### Determination of the biaxial strain in the (0001) plane at which Al2O3 (R-3c) attains a prescribed mean nearest-neighbour distance

At which biaxial strain in the (0001) plane does the mean nearest-neighbour distance of Al2O3 (R-3c) come to 1.842 Å, within 0.002 Å? Calculations with PBE+D3(BJ), carried out in CP2K 2026.2, are used to answer this. The settings for which runs can be made are limited to -2, -1, 0, +1 and +2 %. Values between or beyond these cannot be calculated.

The initial calculation at 0 % yields 1.863 Å.

It is known that stretching a crystal usually moves its atoms apart. As the value so far is too high, the next setting lies on the side this indicates, and the run at -1 % gives 1.851 Å.

A straight line through the last two runs reaches the target at about -1.7 %. The nearest available setting is -2 %, which gives 1.841 Å.

The target is thus met within the tolerance, and the search concludes after three runs.